**Finding the biaxial strain in the (001) plane at which Ti6AlNi (Pm-3) reaches a target density**

For Ti6AlNi (Pm-3), we look for the biaxial strain in the (001) plane that gives a density of 4.952 g/cm³ within 0.005 g/cm³. Each run is a calculation with HSE06 in the unnamed code. Runs are available at -1, -0.5, 0, +0.5 and +1 % and at no other settings.

The run at 0 % serves as a starting point and gives 4.939 g/cm³. It is known that stretching a crystal usually lowers its density. With the present value too low, the search therefore continues with -1 %, and the result is 4.993 g/cm³. Since the results at -1 % and 0 % enclose the target, -0.5 % is chosen next. The value there is 4.966 g/cm³. The results for the neighbouring settings -0.5 % and 0 % enclose the target of 4.952 g/cm³, but both miss the tolerance. Of the two, 0 % is closer, at 4.939 g/cm³. A linear fit between them suggests that the target would be met at about -0.24 %.

All of the runs discussed so far are collected in the following table, in the order of execution.

\begin{tabular}{lr}
\hline
strain (\%) & density (g/cm³) \\
\hline
0 & 4.939 \\
-1 & 4.993 \\
-0.5 & 4.966 \\
\hline
\end{tabular}